**Tuning the volume per atom of WMoSe4 (P-6m2) by biaxial strain in the (0001) plane**

At which biaxial strain in the (0001) plane does the volume per atom of WMoSe4 (P-6m2) come to 20.32 Å³, within 0.02 Å³? Calculations with PET-OMat-S+D3(BJ) in UPET 0.3.1 answer this. Runs are available only at the following settings: 0, +0.5, +1 and +1.5 %.

The first run, at +1 %, gives 20.18 Å³. The value so far is too low. Since stretching a crystal usually gives it more volume, the next setting to try is +1.5 %, and it gives 20.33 Å³. That is within the tolerance, so the search ends here.